Using MACE-MPA-0 in MACE 0.3.16, the elastic constant C12 is calculated for one candidate after another, in order to find which of 8 crystals that contain strontium reaches 85.08 GPa within 2.00 GPa. The formation energy of each candidate is known from earlier calculations and is listed below.

| candidate | formation energy (eV/atom) |
|---|---|
| SrGa2Pd2 (I4/mmm) | -0.7255 |
| SrWS4 (I4_1/a) | -0.9843 |
| SrPd2AsP (I4mm) | -0.7949 |
| Sr2HfTiO6 (P4/m) | -3.4036 |
| Cs3Sr (Cu3Au type) | 0.1359 |
| Sr3TiO5 (I4/mcm) | -3.0756 |
| Sr4SeS3 (Pm-3m) | -2.1231 |
| Sr2RuPbO6 (P4/mmm) | -1.7939 |

The choice is guided by earlier results for crystals that contain strontium: where the formation energy is higher, the elastic constant C12 mostly takes a smaller value.

1. The first crystal calculated is Sr3TiO5, with a result of 34.27 GPa.
2. The value is too low. Taking Sr2HfTiO6 next, whose formation energy is -3.4036 eV/atom and thus lower, gives 85.97 GPa.

The search is thus complete: this crystal meets the requirement within the tolerance.